Our task is to find the strain along [001] under uniaxial stress for which the transverse strain of GaBi (zinc blende) comes to -0.53 %, allowing a deviation of 0.06 %. The calculations are done with PET-OMat-S in UPET. Runs were not possible at arbitrary settings. We could use -1.6, -0.8, +0.8 and +1.6 % and no others.

The first run, at -1.6 %, gives 0.59 %. The result so far is too high. Since a crystal that is stretched in one direction usually shrinks across it, the next setting should lie on the side that corrects this, so we ran -0.8 %, which gave 0.30 %. From a linear estimate based on the last two runs, about +1.49 % should reach the target. The closest setting available is +1.6 %, giving -0.52 %. That is what we were looking for. The run at +1.6 % gives -0.52 %, and the search is finished after three runs.

The table below lists every run described above, in the order in which it was made.

```
strain (%)	transverse strain (%)
-1.6	0.59
-0.8	0.30
1.6	-0.52
```